**Matching a desired estimated Vickers hardness within crystals that contain phosphorus**

We search 11 crystals that contain phosphorus for an estimated Vickers hardness of 3.11 GPa within 0.09 GPa. The estimated Vickers hardness of each candidate is calculated separately with GFN1-xTB in tblite 0.8.0.

Previous calculations give the volume per atom of all candidates. They are shown in the following table.

\begin{tabular}{lr}
\hline
candidate & volume per atom (Å³) \\
\hline
Al2Ga2BP5 (R3m) & 19.992 \\
Al2Ga2AsP3 (Fmm2) & 22.016 \\
Al2GaAs2P (I-4m2) & 22.183 \\
AlGa2As2P (I-4m2) & 22.674 \\
Al6As5P (P3m1) & 21.588 \\
In3AsP2 (C222\_1) & 27.026 \\
Ga5As4P (I-4) & 23.694 \\
Al5As4P (Cm) & 21.577 \\
Al4AsP3 (Amm2) & 21.445 \\
AlGa2In3P6 (P31m) & 23.947 \\
In5SbP4 (I-4) & 27.774 \\
\hline
\end{tabular}

We rely on a trend found in earlier results for crystals that contain phosphorus. A larger volume per atom there mostly comes with a lower estimated Vickers hardness. This trend informs which candidate to try.

The first candidate is Al5As4P, with an estimated Vickers hardness of 4.53 GPa.

The result is above the target. A larger volume per atom is chosen next: In3AsP2, with 27.026 Å³, which gives 3.20 GPa.

This value is within the tolerance. The search ends with this crystal, after two runs.